Determination of the biaxial strain in the (0001) plane at which ZnBeTeSe (R3m) attains a specified bulk modulus

This record addresses the following question: at which biaxial strain in the (0001) plane does the bulk modulus of ZnBeTeSe (R3m) reach 71.5 GPa, within 0.6 GPa? The answer is determined by calculations with PBEsol in Quantum ESPRESSO. Results exist for the settings -3, -2, -1 and 0 % only. Intermediate settings were not computed.

The first run, at 0 %, gives 63.4 GPa. A value that is too low at the outermost setting leaves only one direction open. This was the outcome of the first run, and the search continued with -1 %, which gave 67.2 GPa. A straight line through the last two runs reaches the target at about -2.1 %. The nearest available setting is -2 %, which gives 71.2 GPa. With this result the target of 71.5 GPa is met within the tolerance, and the search ends.